Target: a formation energy of -0.488 eV/atom, within 0.100 eV/atom, among 13 crystals of space group I-4. Each candidate is calculated with PBE in GPAW, one after the other.

Values of the volume per atom, known from earlier calculations, are available for every candidate:

```
candidate   volume per atom (Å³)
ZnGa2Se4                   25.13
BaSrTiSnO6                 13.40
AgGe2BiP4                  24.12
LuYV2O8                    11.86
ZrHfSiGeO8                 10.38
BaSrHfSnO6                 14.31
MgAg2SnS4                  24.41
SnSiO4                     18.46
Si2GeSnP4                  21.04
BaSrZrSnO6                 14.36
Ag2HgI4                    40.28
ZnGa2S4                    21.80
SrZrSnPbO6                 13.99
```

Earlier results for crystals of space group I-4 show that those with a larger volume per atom mostly have a higher formation energy. The search uses this to choose the next candidate.

The search starts with ZrHfSiGeO8, which gives -2.769 eV/atom.

The result is too low, so the next candidate has a larger volume per atom: ZnGa2Se4, with 25.13 Å³. It gives -0.651 eV/atom.

Since the value is below the target, a crystal with a larger volume per atom is chosen next. This is Ag2HgI4, at 40.28 Å³, and it gives -0.422 eV/atom.

This crystal meets the target of -0.488 eV/atom, found after three runs.